This entry documents a search for the biaxial strain in the (0001) plane at which Ga2SbP (P3m1) attains a mean nearest-neighbour distance of 2.437 Å (tolerance 0.002 Å), using SevenNet-0 in SevenNet. Results exist for the settings -2, -1, 0, +1 and +2 % only. Intermediate settings were not computed.

The first run, at 0 %, gives 2.453 Å. As stretching a crystal usually moves its atoms apart, and the value obtained so far was too high, the search continued with -1 %. The result was 2.444 Å. A straight line through the last two runs reaches the target at about -1.8 %. The nearest available setting is -2 %, which gives 2.437 Å. This value lies within the tolerance of the target, and the search stops after three runs.

The runs described above are listed in the table below in the order in which they were carried out.

\begin{tabular}{lr}
\hline
strain (\%) & mean nearest-neighbour distance (Å) \\
\hline
0 & 2.453 \\
-1 & 2.444 \\
-2 & 2.437 \\
\hline
\end{tabular}